Here we have 13 sheets that contain sulfur. We want one whose electron affinity is 4.199 eV, give or take 0.070 eV. The runs use r2SCAN+rVV10 in VASP 6.6.1, one candidate at a time. The crystal structures were relaxed beforehand with r2SCAN+D3(BJ). For each candidate, earlier calculations provide the band gap. The following table collects them.

```
candidate,form,band gap (eV)
Mo2SeS3,2 layers,1.166
Cu2WS4,4 layers,1.684
Bi2S2O,single layer,1.143
Nb2SeS3Br4,3 layers,1.476
W2SeS3,single layer,1.896
HfTiSe2S2,3 layers,0.304
ZrHfS4,2 layers,1.482
ZrSnS4,3 layers,0.512
ZrHf2TiS8,single layer,0.960
ZrHfSe3S,single layer,0.863
Bi2S3,3 layers,1.041
SrBiS2F,2 layers,0.890
WSeS,single layer,1.826
```

Earlier results for sheets that contain sulfur show a pattern. Those with a larger band gap mostly have a smaller electron affinity. We use this to choose the next candidate.

We begin with Bi2S3 and obtain 5.293 eV.

This lies above the target. So we move to a larger band gap. Cu2WS4 has 1.684 eV and gives 4.210 eV.

This crystal meets the target of 4.199 eV. The search ends after two runs.